# Finding the strain along [010] under uniaxial stress that gives ScAl2GaN4 (Cm) the wanted mean nearest-neighbour distance

The goal is a mean nearest-neighbour distance of 1.912 Å for ScAl2GaN4 (Cm), within 0.001 Å. We vary the strain along [010] under uniaxial stress and calculate each setting with PET-MAD-S 1.6 in UPET. We can run the calculations only at -4.5, -3, -1.5 and 0 %.

Starting at -4.5 %, we obtain 1.908 Å. So far the result is too low. We know that stretching a crystal usually moves its atoms apart, so the next run uses -3 % and gives 1.912 Å. This meets the target of 1.912 Å within the tolerance, which ends the search after two runs.